The search looks among 13 crystals that contain indium for one with a maximum zone-centre phonon frequency without LO shift of 278.06 cm⁻¹, within 20.00 cm⁻¹. Each candidate is calculated in turn with PBEsol in SIESTA.

Earlier calculations give the mean nearest-neighbour distance of each candidate. The table below lists them.

| candidate | structure | mean nearest-neighbour distance (Å) |
|---|---|---|
| ZnIn4CdO8 | F-43m | 2.136 |
| InCuSeS | P3m1 | 2.395 |
| In2AuSn2 | I4mm | 3.110 |
| MgIn3 | Cu3Au type | 3.238 |
| In8NiAu | C222 | 2.696 |
| InCu3O2 | R-3m | 1.945 |
| In2O | Pn-3m | 2.190 |
| InP | I4/mcm | 2.739 |
| InNiCuAg | F-43m | 2.680 |
| GaIn3Te4 | I-42m | 2.896 |
| InH2F | P4/mmm | 1.956 |
| AgInTe2 | P-4m2 | 2.776 |
| In7As3P4 | R3m | 2.584 |

Earlier results for crystals that contain indium show that those with a larger mean nearest-neighbour distance mostly have a lower maximum zone-centre phonon frequency without LO shift. This trend guided the choice of candidates.

The first candidate is ZnIn4CdO8. Its maximum zone-centre phonon frequency without LO shift is 620.12 cm⁻¹. This exceeds the target. InCuSeS is chosen next, since its mean nearest-neighbour distance of 2.395 Å is larger. The result is 280.38 cm⁻¹. This crystal is the one sought. The search needed two runs in total.